Finding a crystal with a given transverse speed of sound among crystals that contain magnesium

The goal is a transverse speed of sound of 2.52 km/s, within 0.07 km/s. The candidates are 11 crystals that contain magnesium. We compute them one by one using MACE-MPA-0 in MACE. One thing is known in advance: the mean atomic mass. This table gives it for each candidate.

| candidate | structure | mean atomic mass (u) |
|---|---|---|
| Mg3BiAs2P | P-6m2 | 66.10 |
| BaLi2MgAsPO8 | P3 | 29.24 |
| MgZn2O3 | P6_3mc | 33.84 |
| MgTiZnSnO6 | R3 | 35.23 |
| MgSi2O4 | Imma | 20.64 |
| MgCu5O6 | Cm | 36.50 |
| Mg2ZnS3 | P3m1 | 35.03 |
| Mg2SeS | P-4m2 | 39.91 |
| Mg3ZnGe4O12 | C2 | 31.04 |
| MgZn2Se3 | P-3m1 | 65.33 |
| Mg2Cu3O5 | R3m | 31.92 |

We can lean on earlier results for crystals that contain magnesium. In those, the transverse speed of sound is mostly lower where the mean atomic mass is higher. So we pick candidates with that in mind.

First up is Mg3ZnGe4O12, which gives 3.68 km/s.

Too high. We move to MgZn2Se3, whose mean atomic mass is higher at 65.33 u. That gives 2.54 km/s.

This meets 2.52 km/s within the tolerance. So the search has found its crystal.